Searching crystals of space group R3c for a given minimum direct gap

Which of these 9 crystals of space group R3c has a minimum direct gap of 2.29 eV, within 0.20 eV? We find out by calculating one candidate after another with HSE06 in VASP. Structure relaxation was done separately, with PBE.

Known beforehand, the mean atomic mass of the candidates:

```
candidate  mean atomic mass (u)
LiNbO3                       30
ZnSnO3                       46
Ag3SbS3                      77
CrRuO3                       40
AlGaO3                       29
MgSiO3                       20
TiZnO3                       32
YScO3                        36
ZrMnO3                       39
```

The choice is guided by earlier results for crystals of space group R3c, in which a higher mean atomic mass mostly meant a smaller minimum direct gap.

ZnSnO3 first. Its minimum direct gap is 2.68 eV.

The result is above the target, so we move to a higher mean atomic mass. Ag3SbS3 has 77 u and gives 2.38 eV.

That fits, so the search stops with this crystal after two runs.